Question for this entry: which of the 15 crystals that contain bismuth reaches a volume per atom of 29.864 Å³ (within 0.600 Å³)? Each candidate gets its own LDA calculation in GPAW. The mean atomic mass is already known for every candidate and is listed below.

| candidate | structure | mean atomic mass (u) |
|---|---|---|
| LaMn2BiSb | P3m1 | 115.91 |
| LiBi | P4/mmm | 107.96 |
| Rh2Bi | antifluorite | 138.27 |
| YBiTe3 | R3m | 136.14 |
| Li9BiSb2 | Immm | 42.91 |
| TiCo2Bi | Heusler | 93.68 |
| AlBBiAs | P3m1 | 80.42 |
| Al4Bi2SbAs | P-42m | 90.32 |
| ScBiTeSe2 | R3m | 107.90 |
| BiSeI | Pnma | 138.28 |
| Ba3BiN | Pm-3m | 127.00 |
| BiTeCl | P6_3mc | 124.01 |
| NaBiTe2 | R-3m | 121.79 |
| TlBiTeSe | R3m | 154.98 |
| Ag2Bi2Se3S | Imm2 | 112.83 |

For crystals that contain bismuth, earlier results suggest that when the mean atomic mass is higher, the volume per atom is mostly larger as well. That guides my next pick.

I started with TiCo2Bi and got 13.782 Å³. That is too low, so next is a crystal with a higher mean atomic mass: TlBiTeSe, at 154.98 u. It gives 29.881 Å³. Close enough to 29.864 Å³. This is the one.